Which biaxial strain in the (010) plane gives MnNi2Pt (Pmm2) a maximum atomic spin moment of 3.357 μB, within 0.006 μB? Runs with PBE in the unnamed code settle it. You can run the calculation at -2.4, -1.6, -0.8 and 0 %, but at no other setting.

We start at 0 % and obtain 3.432 μB. The first run used an end setting of the range and its result was too high, so only settings on one side remain. The next is -1.6 %, which gives 3.375 μB. The linear estimate from the last two runs is about -2.11 %, so the next run is at -2.4 %, the closest available setting: 3.346 μB. The search ends without a match. -2.4 % and -1.6 % are adjacent settings whose results bracket 3.357 μB, but neither is within the tolerance. Closest: -2.4 %, giving 3.346 μB. A straight line between the two reaches the target near -2.10 %.